The target is a mean nearest-neighbour distance of 2.2657 Å for Ba2ZrPbO6 (P4/mmm), to within 0.0006 Å. Runs with PET-OMAD-S+D3(BJ) in UPET 0.3.1 at different values of the strain along [001] under uniaxial stress are used to locate it. Only the settings -3, -1.5, 0, +1.5 and +3 % were available for the runs.

The first run, at 0 %, gives 2.2569 Å. With the value too low, the choice of the next setting follows from the fact that stretching a crystal usually moves its atoms apart. Accordingly, +1.5 % is tried next, and it yields 2.2640 Å.

The direction was right and the step too short. A run further on, at +3 %, gives 2.2670 Å. No available setting meets the tolerance. The neighbouring settings +1.5 % and +3 % give results on either side of the target of 2.2657 Å, but neither is close enough. The closer of the two is +3 %, at 2.2670 Å. A straight line between the two results reaches the target at about +2.3 %.